For Si5Ge3 (Cm), the question is which strain along [100] under uniaxial stress gives a volume per atom of 21.08 Å³, within 0.02 Å³. Calculations with Tersoff, run in LAMMPS, are used to answer it. Keep in mind that runs exist only for 0, +1, +2 and +3 %, so the answer must be one of these settings.

Run one is made at 0 %. It gives 20.96 Å³.

The value so far is too low. Since stretching a crystal usually gives it more volume, the next setting to try is +2 %, which gives 21.21 Å³.

A linear estimate from the last two results puts the target near +1.0 %. We run the closest available setting, +1 %, and obtain 21.08 Å³.

This meets the target within the tolerance, and the search stops after three runs.